Search for a target density among crystals of space group C2

I was looking for one among 14 crystals of space group C2 with a density of 6.913 g/cm³, to within 0.200 g/cm³. Each candidate was calculated in turn in Quantum ESPRESSO 7.5 using PBE. I already had the mean atomic mass for all candidates:

| candidate | mean atomic mass (u) |
|---|---|
| SiGe2PbO8 | 42 |
| Na2BiSbO4 | 55 |
| Y2Sc2AlInN6 | 41 |
| HfTi2O6 | 41 |
| RbTlBi2O4 | 96 |
| V2MnCdO7 | 35 |
| Na2AlGaSi4O12 | 22 |
| Zn2CdO3 | 49 |
| Li4ZrPbO6 | 35 |
| TiTaSi3Ge | 64 |
| Cs2BiPO4 | 71 |
| Nb4AsP3 | 67 |
| Mg10GeBi | 44 |
| In2CuAgSe2S2 | 78 |

In earlier results for crystals of space group C2, the density was mostly higher when the mean atomic mass was higher, which I used to pick the next candidate.

The first candidate was In2CuAgSe2S2, and its density came out as 5.136 g/cm³.

Too low, so I moved to a higher mean atomic mass and tried RbTlBi2O4, whose mean atomic mass is 96 u. The result was 6.942 g/cm³.

With this crystal inside the tolerance, the search was complete after two runs.